For MgZnGe2O6 (R3), the question is which strain along [11-20] under uniaxial stress gives a transverse strain of 0.8 % within 0.1 %. Each run is a rigid-ion Morse calculation in LAMMPS. Calculations are available only at -2.4, -1.2, +1.2 and +2.4 %.

Starting at -1.2 %, the run gives 0.3 %. The current result is too low, and a crystal that is stretched in one direction usually shrinks across it. The search therefore moves to -2.4 %. This gives 0.7 %. The result meets the target of 0.8 % within the tolerance. The search is complete.